Among 10 films that contain manganese, one is sought whose maximum atomic spin moment is 2.6 μB within 0.1 μB. Calculations with PBEsol in GPAW 26.7.0 are run on one candidate after another. Here is the mean nearest-neighbour distance of each candidate, from earlier calculations.

| candidate | crystal structure | film | mean nearest-neighbour distance (Å) |
|---|---|---|---|
| MnRh2Sn(110) | Heusler | 8.8 Å | 2.624 |
| LaMn2Si2(101) | I4/mmm | 7.4 Å | 2.442 |
| RbMnSb(100) | P4/nmm | 4.6 Å | 2.921 |
| VMnSi2(100) | P2_1 | 4.6 Å | 2.222 |
| MnZnSe2(10-10) | P-3m1 | 9.8 Å | 2.604 |
| Mn3Sn2Te5(110) | – | 10 Å, Sn at the surface | 2.770 |
| MnAlGe(001) | – | 12 Å, Al at the surface | 2.556 |
| MnNi2Sn(110) | Heusler | 6.3 Å | 2.515 |
| MnSi(001) | P2_13 | 6.7 Å | 2.333 |
| MnInNi2(110) | Heusler | 6.3 Å | 2.499 |

For films that contain manganese, the mean nearest-neighbour distance and the maximum atomic spin moment have mostly risen together in earlier results. So we pick candidates with that in mind.

First up is VMnSi2(100), with a maximum atomic spin moment of 0.0 μB. That is too low, so next is a crystal with a larger mean nearest-neighbour distance. This is MnZnSe2(10-10), at 2.604 Å, and it gives 4.1 μB. By a linear estimate, the target needs a mean nearest-neighbour distance of about 2.464 Å. Among the remaining crystals, LaMn2Si2(101) is closest at 2.442 Å. Its result is 2.6 μB. Found it after three runs. The search ends.